We wanted to find the strain along [010] under uniaxial stress at which WTeS (Pm) had a density of 8.646 g/cm³, give or take 0.005 g/cm³. For that we ran r2SCAN+D3(BJ) in VASP. Only the settings -3, -2, -1 and 0 % are admissible for the calculations.

Our first try was at 0 %, which came out at 8.541 g/cm³.
Since stretching a crystal usually lowers its density, and our value was too low, we went to -2 % next. It came out at 8.611 g/cm³.
A straight line through the last two runs reached the target at about -3.0 %. The nearest setting available was -3 %, and it gave 8.649 g/cm³.
That fell inside the tolerance, and we were done after three runs.

All of the runs from above are collected in the table below, first to last.

```
strain (%)  density (g/cm³)
0                     8.541
-2                    8.611
-3                    8.649
```